# Tuning the mean nearest-neighbour distance of MgZnO2 (P4/mmm) by biaxial strain in the (110) plane

This section determines the biaxial strain in the (110) plane for which MgZnO2 (P4/mmm) has a mean nearest-neighbour distance of 2.080 Å, with a tolerance of 0.002 Å. The calculations were done with VASP at the r2SCAN level. Only the settings 0, +0.8, +1.6 and +2.4 % can be run.

At 0 %, the calculated value is 2.118 Å. Because the first run was made at an end setting and gave a value above the target, the search can continue on one side only. The next run uses +0.8 % and gives 2.107 Å. A straight line through the last two points meets the target at about +2.76 %, so the next run is at +2.4 %, the nearest available setting. It gives 2.080 Å. This is within the tolerance, and the search ends.